We look for the pressure at which HfPbO3 (cubic perovskite) has a density of 10.575 g/cm³. A result within 0.030 g/cm³ of this counts as a match. All runs use PBEsol in ABINIT 10.8.3. It helps to know from the start that runs are possible only at 0, 3, 6 and 12 GPa and at no setting in between.

As a starting point we choose 0 GPa, and the calculation gives 10.395 g/cm³. Let us use what we know from physics. The current value is too low, and pressure raises the density. That points us toward 6 GPa, and the calculation gives 10.725 g/cm³. The last two runs define a straight line, and that line reaches the target near 3.3 GPa. The closest setting on offer is 3 GPa. It gives 10.565 g/cm³. This is close enough to the target of 10.575 g/cm³, so the search ends after three runs.